## Search for a chosen defect formation energy among point defects in crystals that contain scandium

Which of 11 point defects in crystals that contain scandium has a defect formation energy of 4.880 eV, within 0.300 eV? The defect formation energy is calculated for one candidate at a time, with PBE in the unnamed code. For each candidate, the outward shift of the neighbours was calculated earlier. These values appear below.

```json
[
  {"candidate": "Sc2O3", "crystal structure": "C2/m", "defect": "O vacancy (site 1 of 5), cell of 44 atoms", "mean outward shift of neighbours (Å)": 0.008},
  {"candidate": "Sc7InN8", "crystal structure": "C2/m", "defect": "Sc vacancy (site 4 of 4), cell of 31 atoms", "mean outward shift of neighbours (Å)": 0.139},
  {"candidate": "Sc2AlGaO6", "crystal structure": "R3", "defect": "O vacancy (site 2 of 2), cell of 39 atoms", "mean outward shift of neighbours (Å)": 0.008},
  {"candidate": "ScAl3O6", "crystal structure": "R3", "defect": "O vacancy (site 2 of 2), cell of 39 atoms", "mean outward shift of neighbours (Å)": -0.044},
  {"candidate": "Sc4AlN5", "crystal structure": "R-3m", "defect": "N vacancy (site 3 of 3), cell of 39 atoms", "mean outward shift of neighbours (Å)": 0.061},
  {"candidate": "Sc2GaInN4", "crystal structure": "P3m1", "defect": "Ga-on-In antisite, cell of 32 atoms", "mean outward shift of neighbours (Å)": -0.155},
  {"candidate": "ScAlIn2O4", "crystal structure": "P-3m1", "defect": "Al-on-Sc antisite, cell of 32 atoms", "mean outward shift of neighbours (Å)": -0.123},
  {"candidate": "Sc2Al2InN5", "crystal structure": "Cm", "defect": "N vacancy (next to 2 Al, 2 In and 2 Sc), cell of 29 atoms", "mean outward shift of neighbours (Å)": 0.034},
  {"candidate": "YScGaN3", "crystal structure": "P3m1", "defect": "N vacancy (next to 3 Sc and 3 Y), cell of 23 atoms", "mean outward shift of neighbours (Å)": 0.055},
  {"candidate": "ScGa2InSe6", "crystal structure": "P-3m1", "defect": "Se vacancy (next to 1 Ga and 3 In), cell of 39 atoms", "mean outward shift of neighbours (Å)": -0.359},
  {"candidate": "YSc4N5", "crystal structure": "C2/m", "defect": "Y vacancy, cell of 49 atoms", "mean outward shift of neighbours (Å)": 0.122}
]
```

Earlier results for point defects in crystals that contain scandium show that those with a larger outward shift of the neighbours mostly have a higher defect formation energy. This trend guided the choice of candidates. The search starts with the N vacancy in Sc2Al2InN5. The result is 2.652 eV. This is too low. A crystal with a larger outward shift of the neighbours is next. This is the Sc vacancy in Sc7InN8, with an outward shift of the neighbours of 0.139 Å. It gives 9.226 eV. By a linear estimate, the target lies at an outward shift of the neighbours of about 0.070 Å. The nearest candidate left is the N vacancy in Sc4AlN5 (0.061 Å). It gives 3.479 eV. The value is too low. The search moves to a larger outward shift of the neighbours. The Y vacancy in YSc4N5, with 0.122 Å, gives 8.177 eV. Of the values computed in four runs, the one for the N vacancy in Sc4AlN5 (3.479 eV) came closest. By those results and the search rule, the wanted crystal should have an outward shift of the neighbours between 0.061 Å and 0.122 Å. No untried candidate falls there, so the search ends without a result.